## Finding a crystal with a wanted surface energy among films that contain aluminium

Using PET-OMAD-S+D3(BJ) in UPET 0.3.1, we will calculate the surface energy of 10 films that contain aluminium one by one until we find one at 1.296 J/m², allowing a deviation of 0.070 J/m².

Earlier calculations give the mean nearest-neighbour distance of each candidate, listed in the table below.

```
candidate        crystal structure    film  mean nearest-neighbour distance (Å)
InAlN2(010)                 Pna2_1  10.0 Å                                1.913
Al2Fe(110)                  I4/mmm  10.5 Å                                2.416
Al2AsP(11-20)                  R3m   9.9 Å                                2.355
AlGaInAs3(010)                Imm2   6.2 Å                                2.478
Al2GaP3(11-20)                P3m1   9.7 Å                                2.324
AlB2N3(100)                  I-4m2   4.1 Å                                1.572
Al3In2As5(100)                Imm2   8.3 Å                                2.469
AlGaInP3(11-20)               P3m1   4.0 Å                                2.329
Al2GaInN4(010)                  Cm   4.8 Å                                1.873
Al5AsP4(11-20)                 R3m   5.9 Å                                2.338
```

Since earlier results for films that contain aluminium show that a larger mean nearest-neighbour distance mostly comes with a lower surface energy, the mean nearest-neighbour distance gives us a hint about where to look. First on the list is Al2AsP(11-20), which gives a surface energy of 1.155 J/m². Because the result is too low, we choose Al2GaP3(11-20), whose mean nearest-neighbour distance of 2.324 Å is smaller. Its result is 1.271 J/m². That value is close enough to the target of 1.296 J/m², and this crystal is the one the search was after. It took two runs.